Which of 9 crystals that contain aluminium has a static permittivity of 5.59, within 0.30? To answer this, candidates are calculated one after another with PBE+D3(BJ) in Quantum ESPRESSO.

Earlier calculations provide the band gap of each candidate, as listed below.

```
candidate	band gap (eV)
AlAs (zinc blende)	1.44
AlIO (Pmmn)	2.15
AlN (zinc blende)	3.31
AlClO (Pmmn)	5.71
AlF3 (ReO3 type)	7.64
AlSb (zinc blende)	1.22
Al2Se2BrCl (Pmm2)	1.22
AlOF (Pmmn)	5.53
Al4SeS3 (P3m1)	1.29
```

The choice was guided by earlier results for crystals that contain aluminium, among which those with a larger band gap mostly have a lower static permittivity.

1. Al2Se2BrCl is calculated first, with a result of 14.41.
2. The value lies above the target. The next candidate, AlF3, has a larger band gap of 7.64 eV and gives 4.83.
3. Too low, so a crystal with a smaller band gap is tried: AlClO, at 5.71 eV, which gives 6.75.

To reach the target of 5.59, the search rule and the values obtained so far call for a band gap in the range 5.71 eV to 7.64 eV. The untried candidates all lie outside this range, and for this reason no further runs were made. The best result remains that of AlF3, 4.83.